**Dependence of the density of HfTi2NbN4 (P2/m) on pressure**

Calculations with PBEsol in VASP 6.6.1 locate the pressure that brings the density of HfTi2NbN4 (P2/m) to 9.11 g/cm³, within 0.02 g/cm³. The runs are restricted to 0, 4, 8, 12 and 16 GPa.

At 0 GPa the result is 8.67 g/cm³. The value so far is too low. Since pressure raises the density, the next run uses 4 GPa, which gives 8.78 g/cm³. By a straight line through the two latest runs, the target lies at about 16.0 GPa, so 16 GPa is next, giving 9.10 g/cm³. This meets the target within the tolerance and concludes the search.